Which of 11 crystals of space group P-6m2 has a volume per atom of 13.695 Å³, within 0.500 Å³? The volume per atom is computed one candidate at a time with PBEsol+D3(BJ)-ATM in the unnamed plane-wave code.

Known mean atomic mass of each candidate:

| candidate | mean atomic mass (u) |
|---|---|
| AlGaIn2Se6 | 80 |
| AlGaIn2O6 | 42 |
| ReMo3S8 | 61 |
| GaInS2 | 62 |
| GeSiC2 | 31 |
| GaInSe2 | 86 |
| TaMo3S8 | 60 |
| AlGaIn2S6 | 52 |
| GaInTe2 | 110 |
| ReMoS4 | 68 |
| NbMo3S8 | 53 |

Earlier results for crystals of space group P-6m2 show that a higher mean atomic mass mostly goes with a larger volume per atom, which guides the choice here.

First up: GaInS2, giving 22.617 Å³.

Above the target. A lower mean atomic mass is tried with GeSiC2 (31 u), which gives 13.882 Å³.

That is the one, so no further candidates need to be checked.